# Determination of the biaxial strain in the (0001) plane at which BiSe (P-3m1) attains a target strain normal to the plane

The biaxial strain in the (0001) plane at which the strain normal to the plane of BiSe (P-3m1) reaches 1.892 %, within 0.200 %, was sought by calculations at the PBE+D3(BJ) level with CP2K. Calculations can be performed only at the following settings: -1.6, -0.8, +0.8 and +1.6 %.

The first run, at −0.8 %, gave 0.923 %. So far the result is too low. It is known that a crystal that is stretched in a plane usually gets thinner across it. Accordingly, −1.6 % is chosen as the next setting, and 1.888 % is obtained. This lies within the tolerance, and the search is ended.